The search asks which of 15 films with (11-20) faces has a surface energy of 0.501 J/m², within 0.080 J/m². The surface energy is calculated with PBE in GPAW, one candidate at a time.

The table below shows the mean nearest-neighbour distance of every candidate, as known from earlier calculations.

| candidate | crystal structure | film | mean nearest-neighbour distance (Å) |
|---|---|---|---|
| ZnInNiSb(11-20) | P3m1 | 6.4 Å | 2.5507 |
| BaSi2(11-20) | CdI2 type | 8.2 Å | 2.7649 |
| Al3NiPt(11-20) | P3m1 | 8.3 Å | 2.4721 |
| CoNiSi4(11-20) | R-3m | 5.7 Å | 2.3186 |
| ZnGeN2(11-20) | R3m | 4.8 Å | 1.8521 |
| Cd2SeS(11-20) | R-3m | 7.9 Å | 2.5867 |
| MoP(11-20) | WC type | 9.7 Å | 2.4279 |
| MgSiO3(11-20) | R3c | 7.3 Å | 1.7390 |
| NaAgBrCl(11-20) | R3m | 4.1 Å | 2.5097 |
| Nb2C(11-20) | CdI2 type | 6.3 Å | 2.1095 |
| Ti2PBr(11-20) | P-6m2 | 6.7 Å | 2.4680 |
| NaGeN(11-20) | P6_3mc | 7.8 Å | 2.0855 |
| Li3As(11-20) | P6/mmm | 9.0 Å | 2.4590 |
| ZnSnN2(11-20) | R3m | 5.1 Å | 1.9791 |
| InHg(11-20) | R-3m | 7.4 Å | 3.0833 |

Among films with (11-20) faces, earlier results indicate that a larger mean nearest-neighbour distance mostly goes with a lower surface energy, so the search was steered by the mean nearest-neighbour distance of each candidate.

1. The search begins with MoP(11-20), and the calculation gives 2.377 J/m².
2. That result is too high, so the next candidate is a crystal with a larger mean nearest-neighbour distance: BaSi2(11-20), whose mean nearest-neighbour distance is 2.7649 Å. It gives 0.447 J/m².

That result matches the target of 0.501 J/m², so this crystal is the one that was sought.